Screening crystals that contain zinc by their density

In this example we ask which of 11 crystals that contain zinc has a density of 5.60 g/cm³, within 0.10 g/cm³. The density is calculated for one candidate at a time, using PBE+D3 in CP2K 2026.2.

For every candidate the mean atomic mass is already known, as listed in the following table.

| candidate | structure | mean atomic mass (u) |
|---|---|---|
| ZnCdSn2O6 | R3 | 51.12 |
| Mg3ZnS4 | Pm-3m | 33.32 |
| ZnCd5Se6 | P-3m1 | 91.77 |
| ZnCl2 | I-42d | 45.43 |
| Zn2InAgSe4 | I-42m | 83.67 |
| MgZnTe2 | P-4m2 | 86.22 |
| Mg3ZnO4 | Pm-3m | 25.29 |
| Zn2Au | antifluorite | 109.24 |
| ZnTe | wurtzite | 96.49 |
| Zn3P2 | Pn-3m | 51.62 |
| Zn2Cd2TeS3 | P3m1 | 72.42 |

Earlier results for crystals that contain zinc show that those with a higher mean atomic mass mostly have a higher density. We use this trend to guide our choice.

To begin with, we calculate Zn2Au and find a density of 10.00 g/cm³. The result exceeds the target. Following the rule of thumb, we move to a lower mean atomic mass and calculate ZnCl2, whose mean atomic mass is 45.43 u. The result is 3.01 g/cm³. The last two results define a straight line, which reaches the target at a mean atomic mass of approximately 69.07 u. The remaining candidate nearest to this is Zn2Cd2TeS3, with 72.42 u, and it gives 4.90 g/cm³. Assuming a straight line through the two most recent points, the target should correspond to a mean atomic mass of about 82.42 u. We therefore calculate Zn2InAgSe4, whose mean atomic mass of 83.67 u is closest, and obtain 5.51 g/cm³. This crystal meets the target within the tolerance, which concludes the search.